For InP (zinc blende), I searched for the strain along [110] under uniaxial stress that gives a transverse strain of -0.61 % within 0.06 %, using PBE in VASP 6.6.1. The setting can only take the values -2.4, -1.2, +1.2 and +2.4 %.

First run, at -1.2 %: 0.32 %. The last value is too high, and a crystal that is stretched in one direction usually shrinks across it. The next setting is therefore +1.2 %, with a result of -0.32 %. The last two runs, joined by a straight line, reach the target at roughly +2.3 %. At +2.4 %, the nearest possible setting, the result is -0.64 %. That meets the target: +2.4 % gives -0.64 %, after three runs.